Calculations with LDA in GPAW, one candidate at a time, look for an ionisation energy of 6.009 eV within 0.080 eV among 11 sheets that contain bromine. Before these calculations, all structures were relaxed with PBE+D3(BJ).

Earlier calculations give the band gap of each candidate:

| candidate | form | band gap (eV) |
|---|---|---|
| AuBr | 5 layers | 1.4 |
| NbIBrO | 2 layers | 0.7 |
| MgZnBr4 | 2 layers | 3.4 |
| InBr3 | single layer | 2.8 |
| AgSbBr4 | 2 layers | 1.3 |
| LiInI2Br2 | 2 layers | 1.5 |
| BiBr3 | 2 layers | 2.7 |
| Nb3Br8 | 2 layers | 0.2 |
| PtPBr | 3 layers | 0.4 |
| YBr3 | single layer | 3.8 |
| GaAgBr4 | 2 layers | 1.1 |

For sheets that contain bromine, earlier results link a larger band gap mostly to a higher ionisation energy. The choice of candidates follows this.

InBr3 first. Its ionisation energy comes out as 7.097 eV.

The value is above the target, so the next candidate has a smaller band gap. This is AgSbBr4 (1.3 eV), which gives 6.241 eV.

The result is too high, which points to a smaller band gap. The next candidate is therefore GaAgBr4, with a band gap of 1.1 eV, and it gives 6.221 eV.

Above the target, so a smaller band gap is tried next. NbIBrO, at 0.7 eV, gives 5.418 eV.

No match found. The wanted crystal should have a band gap from 0.7 eV to 1.1 eV, and none of the remaining candidates lies there. The nearest result was that of GaAgBr4, 6.221 eV.